Setting the band gap of Si5Ge3 (Cm) with the strain along [100] under uniaxial stress: a worked example

Which strain along [100] under uniaxial stress gives Si5Ge3 (Cm) a band gap of 0.43 eV? We accept any result within 0.01 eV. To find out, we run PBEsol calculations in VASP. Keep in mind that only a few settings are available. They are 0, +1, +2 and +3 %.

First we try +2 %. We obtain 0.31 eV.

The result is below the target. We do not yet know the direction to move. We try 0 % and get 0.43 eV.

The result is close enough to the target of 0.43 eV. We can stop the search now.